Target: a mean nearest-neighbour distance of 2.390 Å for Mo4SeS7 (Pm), within 0.001 Å. Variable: biaxial strain in the (001) plane. Method: PBE+D3(BJ) in VASP 6.6.1. Only the following settings are available: -4.5, -3, -1.5 and 0 %.

At 0 %, the first run gives 2.408 Å. Because stretching a crystal usually moves its atoms apart and the current value is too high, the next setting to try is -3 %. This yields 2.390 Å. That meets the tolerance, and the search stops after two runs.